To find the strain along [001] under uniaxial stress giving FeWO4 (P2/c) a density of 7.449 g/cm³ (tolerance 0.005 g/cm³), a series of PBE calculations was run in VASP. Calculations are available only at the following settings: -1.6, -0.8, 0, +0.8 and +1.6 %.

Run 1 at +0.8 % gives 7.427 g/cm³. The last value is too low. Because stretching a crystal usually lowers its density, the search moves to -0.8 %. The result there is 7.474 g/cm³.

A straight line through the last two runs reaches the target at about +0.05 %. The nearest available setting is 0 %, which gives 7.450 g/cm³. The deviation from the target is within the tolerance, which ends the search.